Biaxial strain in the (001) plane as a control parameter for the strain normal to the plane of AsSI (Pnma)

The aim was to identify the biaxial strain in the (001) plane at which AsSI (Pnma) has a strain normal to the plane of -1.12 %, within 0.20 %. To this end, PET-OMat-S+D3(BJ) calculations were carried out with UPET. The available settings are restricted to -2, -1, +1 and +2 %.

At -1 %, a value of 0.51 % was obtained.

The value obtained so far was too high. Since a crystal that is stretched in a plane usually gets thinner across it, the search moved to +2 %, which gave -1.86 %.

A linear estimate from the previous two runs suggests +1.1 %. Accordingly, +1 % was chosen as the nearest available setting, yielding -0.99 %.

This is within the tolerance, and the search was therefore ended.